Among 13 crystals of space group P6/mmm, one with a bulk modulus of 122.0 GPa is sought, within 7.0 GPa. The bulk modulus comes from r2SCAN runs in VASP, one candidate after the other.

Known values of the volume per atom, from earlier calculations:

```json
[
  {"candidate": "ZrB2", "volume per atom (Å³)": 10.3},
  {"candidate": "WO3", "volume per atom (Å³)": 15.1},
  {"candidate": "TaSi2", "volume per atom (Å³)": 14.5},
  {"candidate": "Ti", "volume per atom (Å³)": 17.1},
  {"candidate": "AlB2", "volume per atom (Å³)": 8.4},
  {"candidate": "LaAg2", "volume per atom (Å³)": 24.7},
  {"candidate": "Zr", "volume per atom (Å³)": 23.1},
  {"candidate": "SrIn2", "volume per atom (Å³)": 31.1},
  {"candidate": "RhPb", "volume per atom (Å³)": 21.0},
  {"candidate": "YGa2", "volume per atom (Å³)": 20.8},
  {"candidate": "TiNbB4", "volume per atom (Å³)": 8.9},
  {"candidate": "ThLaRu6B4", "volume per atom (Å³)": 13.6},
  {"candidate": "Sb", "volume per atom (Å³)": 28.7}
]
```

Earlier results for crystals of space group P6/mmm show that those with a larger volume per atom mostly have a lower bulk modulus. This guides the choice of candidate.

Starting with LaAg2 gives 59.0 GPa. Below the target. Ti has a smaller volume per atom, 17.1 Å³, and gives 118.1 GPa. This meets the target: Ti, with 118.1 GPa. Total: two runs.